Control of volume per atom in WSiO5 (I4mm) by pressure

At which pressure does the volume per atom of WSiO5 (I4mm) reach 14.38 Å³, within 0.08 Å³? This is answered by calculations with PBEsol in VASP. Runs can be carried out at 0, 5, 10, 15 and 20 GPa, and at no other setting.

We begin at 0 GPa, which yields 14.82 Å³. Result so far: too high. Physical basis for the next step: pressure lowers the volume per atom. Next setting: 10 GPa, giving 13.96 Å³. A linear estimate gives about 5.1 GPa. The next run uses the nearest available setting, 5 GPa, and yields 14.37 Å³. This meets the target of 14.38 Å³ within the tolerance. The search is complete.